Selecting one of the crystals that contain tantalum by its density of states near the Fermi level

A crystal with a density of states near the Fermi level of 0.517 states/eV per atom, within 0.020 states/eV per atom, is sought among 12 crystals that contain tantalum. One candidate at a time is calculated with PBEsol in VASP 6.6.1. Earlier calculations provide the mean nearest-neighbour distance for every candidate. The following table collects these values.

| candidate | structure | mean nearest-neighbour distance (Å) |
|---|---|---|
| Ta2Co | I4/mcm | 2.5434 |
| Ba2TaIrO6 | P4/mmm | 2.1521 |
| Ta2Nb2CN | P3m1 | 2.1647 |
| TaMn2Al | Heusler | 2.5669 |
| ZrTaCl6 | Fm-3m | 2.4046 |
| TaCoRuMo | Pmmm | 2.6606 |
| TaNbAs2 | Cm | 2.5998 |
| TaSi2 | Fddd | 2.5443 |
| TaAgW3 | Cm | 2.7012 |
| HfTaO4 | P-4m2 | 2.0597 |
| ZrTa3Al2C2 | P3m1 | 2.3517 |
| TaRh | P4/nmm | 2.6107 |

Earlier results for crystals that contain tantalum show that those with a larger mean nearest-neighbour distance mostly have a higher density of states near the Fermi level. This guides the choice among the candidates.

The first candidate is TaAgW3, with a density of states near the Fermi level of 0.633 states/eV per atom. Since the value is too high, TaRh is taken next for its smaller mean nearest-neighbour distance of 2.6107 Å. The result is 0.826 states/eV per atom. TaRh does not follow the rule of thumb, as its result moved away from the target. Other factors besides the mean nearest-neighbour distance play a role. Since the value is too high, ZrTa3Al2C2 is taken next for its smaller mean nearest-neighbour distance of 2.3517 Å. The result is 0.341 states/eV per atom. From a straight line through the last two results, the target lies at a mean nearest-neighbour distance of about 2.4457 Å. The next candidate is ZrTaCl6, with 2.4046 Å. Its result is 0.523 states/eV per atom. This crystal is the one that was sought. Its value matches the target of 0.517 states/eV per atom within the tolerance.